We seek the biaxial strain in the (0001) plane at which InBSbP (R3m) has a mean nearest-neighbour distance of 2.2116 Å, to within 0.0020 Å, and we use PBEsol in GPAW to find it. Our calculations admit no settings other than -1.5, 0, +1.5 and +3 %.

The search opens with a run at 0 %. It yields 2.1867 Å. The value so far is too low. Since stretching a crystal usually moves its atoms apart, the next run moves to +1.5 %, which gives 2.1987 Å. The last two runs, joined by a straight line, point to roughly +3.1 %. We choose +3 %, the nearest available setting, and find 2.2109 Å. This lies within the tolerance, and the search ends after three runs.